This part of the data set records a search for the share of Ga replaced by Al that brings the shear modulus of BeGa2O4 (P2_1/m) to 68.0 GPa, to within 0.6 GPa, using calculations with MACE-MPA-0 in MACE. Because runs are possible only at 25, 50, 75 and 100 %, any setting outside this list lies beyond what the data set can address.

A first calculation at 50 % returns 59.2 GPa.

The value is below the target. Since one run alone does not tell in which direction to go, a second one follows at 75 %, giving 63.3 GPa.

Since the last change helped but did not go far enough, the next calculation is placed at 100 %, beyond the previous setting. It gives 67.8 GPa.

This meets the target of 68.0 GPa within the tolerance, and the search stopped after three runs in total.